**Setting the density of MgGe2PbN4 (Cm) through the pressure**

I looked for the pressure at which the density of MgGe2PbN4 (Cm) reaches 6.247 g/cm³, within 0.030 g/cm³, by calculating it with PBE+D3 in CP2K. Only 0, 2.5, 5, 7.5 and 10 GPa can be used as settings.

A first run at 7.5 GPa results in 6.724 g/cm³. At this point the result was too high. It is known that pressure raises the density, so the next run used 5 GPa and gave 6.580 g/cm³. A linear estimate from the last two points gives about -0.8 GPa, so I chose the nearest available setting, 0 GPa. This yields 6.247 g/cm³. The value is within the tolerance, so the search was complete after three runs.